**SiC (wurtzite): locating the biaxial strain in the (0001) plane that yields a chosen strain normal to the plane**

The question is at which biaxial strain in the (0001) plane the strain normal to the plane of SiC (wurtzite) reaches −0.07 %, within 0.02 %. Calculations with MACE-MPA-0+D3(BJ) in MACE are used to answer it. The accessible settings are limited to -1, -0.5, +0.5 and +1 %, and the answer is therefore confined to these values.

Starting at −1 %, the calculation yielded 0.17 %. It is known that a crystal that is stretched in a plane usually gets thinner across it. As the present value is too high, the search moved to +0.5 %, which gave −0.08 %. This result falls within the accepted tolerance around the target of −0.07 %. No further setting was tested. For a result of exactly −0.07 %, interpolation between the runs indicates about +0.440 %.